In this section, the strain along [0001] under uniaxial stress was sought at which the minimum direct gap of Si3N4 (P6_3/m) reached 6.08 eV to within 0.02 eV. The runs were made with HSE06@PBE in GPAW 26.7.0. The calculations started from structures that had already been relaxed with PBE. Calculations could be performed at -1.6, -0.8, 0, +0.8 and +1.6 %, and at these settings alone.

Starting at -1.6 %, the calculation gave 6.19 eV. The first run used the extreme setting at one end of the available range, and its value was already too high. Only settings on one side of it could therefore bring the value down, and the next run used -0.8 %, which gave 6.08 eV. It fell within the tolerance, so the search stopped at this point.